### Search for a target interlayer binding energy among sheets that contain tellurium

Out of 10 sheets that contain tellurium, the search looks for one with an interlayer binding energy of 0.250 J/m² ± 0.009 J/m². Each candidate is calculated in turn with PBE+D3(BJ) in GPAW 26.7.0. Each candidate's layer spacing has already been calculated. The values are given in the table below.

| candidate | form | layer spacing (Å) |
|---|---|---|
| VTeSe | parallel, Se over Te | 7.00 |
| Sb2Te2Se | turned 180°, Se over Te | 10.90 |
| TaTeS | turned 180°, S over Te | 6.88 |
| MoTeS | parallel, S over Te | 7.06 |
| WTeSe | parallel, Te over W | 6.68 |
| ScSbTe2Se | parallel, Te over Se | 9.85 |
| MnBi2Te4 | parallel, Te over Te | 14.58 |
| In2Te3 | parallel, Te over Te | 10.80 |
| MoTe2 | turned 180°, Te over Te | 7.59 |
| ZrTeSe | parallel, Se over Se | 6.35 |

The search draws on a tendency seen in earlier results for sheets that contain tellurium, where those with a larger layer spacing mostly have a lower interlayer binding energy.

Calculated first, WTeSe has an interlayer binding energy of 0.568 J/m².

As the result exceeds the target, the next candidate should have a larger layer spacing. MnBi2Te4, with 14.58 Å, yields 0.245 J/m².

With this result the target of 0.250 J/m² is met within the tolerance, and this crystal is therefore the answer.